## A screen of crystals of space group R-3 that contain oxygen for a chosen minimum direct gap

Among 11 crystals of space group R-3 that contain oxygen, we look for a minimum direct gap of 3.7 eV, give or take 0.1 eV. The candidates are calculated one after another using WC in FLEUR. All calculations start from structures relaxed earlier with r2SCAN. The candidates and their mean atomic mass, which is known in advance, are as follows.

```
candidate  mean atomic mass (u)
LiNbO3                    29.57
KNbO3                     36.00
La2O3                     65.16
CdSnO3                    55.82
SrTiO3                    36.70
NaNbO3                    32.78
LiBiO3                    52.78
Ba2TaBiO6                 76.06
MgSiO3                    20.08
In6WO12                   56.04
GaInO3                    46.51
```

In earlier results for crystals of space group R-3 that contain oxygen, mean atomic mass and minimum direct gap mostly move in opposite directions: a higher mean atomic mass tends to mean a smaller minimum direct gap.

1. We start with CdSnO3, whose minimum direct gap comes out as 1.2 eV.
2. With the result below the target, the next choice is LiNbO3, which has a lower mean atomic mass of 29.57 u. Its result is 4.0 eV.
3. From a straight line through the last two points, the target should sit at a mean atomic mass of about 32.38 u. NaNbO3, at 32.78 u, is the closest one left and gives 4.1 eV.
4. The result for NaNbO3 moved away from the target, against the rule of thumb, so the mean atomic mass is not all that counts. The search goes on. With the result above the target, the next choice is SrTiO3, which has a higher mean atomic mass of 36.70 u. Its result is 3.7 eV.

This crystal is the one we were looking for, and the search stops here.